Setting the volume per atom of SrCl2 (fluorite): a search over biaxial strain in the (001) plane

SrCl2 (fluorite): the biaxial strain in the (001) plane is sought at which the volume per atom equals 28.68 Å³ within 0.09 Å³. Runs use PBE in the unnamed code. Runs are available only at -2, -1, 0, +1 and +2 %.

The first run, at 0 %, gives 29.09 Å³. Current result: too high. Because stretching a crystal usually gives it more volume, the search moves to -1 %. Result: 28.66 Å³. The result lies within tolerance. Total: two runs. The interpolated setting for exactly 28.68 Å³ is about -0.95 %.